For CO2 (P4_12_12), we seek the biaxial strain in the (001) plane that yields a maximum zone-centre phonon frequency without LO shift of 1256.26 cm⁻¹ to within 0.70 cm⁻¹, by means of PBEsol calculations in VASP 6.6.1. No settings other than -3.6, -2.4, -1.2 and 0 % were included in the calculations.

Starting at 0 %, we obtain 1242.13 cm⁻¹. With the extreme setting yielding an insufficient value in the first run, the remaining candidates all lie on a single side. The subsequent calculation at −1.2 % returns 1246.43 cm⁻¹.

A linear estimate from the two latest runs gives approximately −3.9 %. Running at the nearest available setting, −3.6 %, yields 1256.49 cm⁻¹. As this matches 1256.26 cm⁻¹ within the tolerance, the procedure is complete after three runs.

For reference, the complete set of runs is given below in order of execution.

| strain (%) | max. phonon at Γ, no LO shift (cm⁻¹) |
|---|---|
| 0 | 1242.13 |
| −1.2 | 1246.43 |
| −3.6 | 1256.49 |